**Screening crystals of three elements for a target density**

Sequential PBE calculations in VASP are used to identify, among 17 crystals of three elements, a crystal with a density of 2.974 g/cm³ within 0.400 g/cm³.

The mean atomic mass of each candidate is known beforehand and listed below.

| candidate | structure | mean atomic mass (u) |
|---|---|---|
| CdPb3S4 | R-3m | 108 |
| AlIn3N4 | P-43m | 53 |
| InCuSn | I4mm | 99 |
| Mg3BeO4 | Cm | 18 |
| Fe2Pd3Pt3 | P4mm | 127 |
| In2SbN | R-3m | 91 |
| Ti2Si3C5 | P3m1 | 24 |
| HfTaSi | Amm2 | 129 |
| B2SbAs | R3m | 55 |
| CuAuBr2 | P3m1 | 105 |
| LaAl8Cu4 | I4/mmm | 47 |
| Al2CoRu | Heusler | 53 |
| LaInAu | P-62m | 150 |
| NbIrGe | Pnma | 119 |
| ZrTi3Si4 | Pm | 43 |
| Rb3NaH4 | Pmmm | 35 |
| LiBiTe2 | R3m | 118 |

Earlier results for crystals of three elements show that a higher mean atomic mass mostly accompanies a higher density. This trend guides the choice of candidates.

1. The first calculation, for AlIn3N4, yields 6.108 g/cm³.
2. The next candidate, Ti2Si3C5, has a lower mean atomic mass of 24 u, chosen because the last result was too high. Its result is 3.449 g/cm³.
3. The last two points, taken as linear, give a mean atomic mass of about 19 u for the target. The nearest remaining candidate, Mg3BeO4 with 18 u, gives 2.803 g/cm³.

With this result, the crystal matching the target of 2.974 g/cm³ is found.